The question is which strain along [001] under uniaxial stress brings the volume per atom of Tl2TeCl6 (Fm-3m) to 25.63 Å³, within 0.01 Å³. Each run uses LDA in VASP 6.6.1. Runs can be made at -2, -1, 0, +1 and +2 % and at no other settings.

The first run, at -2 %, gives 25.58 Å³.

Because stretching a crystal usually gives it more volume, a value that is too low points to 0 %. That setting gives 25.70 Å³.

On a straight line through the last two points, the target lies at about -1.2 %. A run at the nearest setting, -1 %, gives 25.63 Å³.

That is close enough to 25.63 Å³, within tolerance, so no further run is made.

Run log, in the order the calculations were made:

```
strain (%)	volume per atom (Å³)
-2	25.58
0	25.70
-1	25.63
```